Among 15 crystals that contain gallium we look for a crystal whose band gap is 1.1 eV to within 0.1 eV. Each candidate is calculated separately with PBE, using VASP. Structural relaxation preceded the calculations and was done with LDA.

The mean atomic mass of each candidate is already known and listed below.

```
candidate     structure  mean atomic mass (u)
GaInCo4           P-6m2                  70.0
Ga2InP3              Cc                  57.9
GaInN2           Pmn2_1                  53.1
Ti2GaP3           P-6m2                  43.1
GaInP2           Pmn2_1                  61.6
Ba2GaInO4F2      I4/mmm                  56.1
Ga2BP3               Cc                  40.5
AlGa2InSb4           Pm                  96.0
GaAlSb2             R3m                  85.1
Sc2AlGaIn2N6         C2                  41.7
Cs2Ga2Br3F3         R3m                  70.2
Y2Ga8Co          P4/mmm                  72.2
GaInSb2             R3m                 107.0
Sc3GaO6              R3                  30.1
Ga2AsP             P3m1                  61.3
```

For crystals that contain gallium, earlier results suggest that a higher mean atomic mass usually comes with a smaller band gap, so the choice follows that trend. The calculation for GaAlSb2, the first candidate, gives a band gap of 0.5 eV. A candidate with a lower mean atomic mass should bring the value up. The next one is Y2Ga8Co, whose mean atomic mass is 72.2 u, and it gives 0.0 eV. With Y2Ga8Co, the value went in the wrong direction. The mean atomic mass evidently does not decide the result on its own, and the search goes on. Since the value falls short of the target, we turn to a crystal with a lower mean atomic mass, GaInN2 (53.1 u). Its result is 0.6 eV. From a linear estimate, the target corresponds to a mean atomic mass of roughly 37.2 u. We therefore calculate Ga2BP3, whose mean atomic mass of 40.5 u is nearest to this, and obtain 1.1 eV. Ga2BP3 meets the target with 1.1 eV, after four runs.